I ask at which strain along [1-100] under uniaxial stress the volume per atom of AlGa3InSb5 (R3m) reaches 30.462 Å³, within 0.030 Å³, and answer it with PET-MAD-S 1.6 calculations in UPET 0.3.1. For this question I am restricted to runs at -1.5, 0, +1.5 and +3 %.

The first run, at 0 %, gives 30.222 Å³.

So far the result is too low. It is known that stretching a crystal usually gives it more volume. This points me to +1.5 %, and that run gives 30.443 Å³.

With this value inside the tolerance, the search is complete after two runs.